## Strain along [0001] under uniaxial stress needed for a chosen minimum direct gap in GaInO3 (R3c)

This entry tracks a search for the strain along [0001] under uniaxial stress that brings the minimum direct gap of GaInO3 (R3c) to 2.354 eV, within 0.010 eV, using r2SCAN calculations in the unnamed code. Calculations are available only at the following settings: 0, +1.5, +3 and +4.5 %.

Starting from 0 %, the first result is 2.507 eV. The first run sat at one end of the available settings and its value came out too high. That leaves only the settings on one side, so the next run uses +3 %, which gives 2.353 eV. That is close enough to the target of 2.354 eV, and the search ends. An interpolation between the runs puts the point where the value equals 2.354 eV at about +2.98 %.